At what share of S replaced by O does Zn2AlAgS4 (I-42m) reach a mean nearest-neighbour distance of 2.018 Å, within 0.020 Å? I worked it out with LDA calculations in CP2K 2026.2. The only settings I can do runs at are 0, 25, 50, 75 and 100 %.

First I tried 0 %. That gives 2.287 Å. With the first run placed at one end of the range of settings and its result too high, all remaining candidates lie on a single side. Among them, 50 % comes next, and it gives 2.018 Å. Since this is within the tolerance, I ended the search here.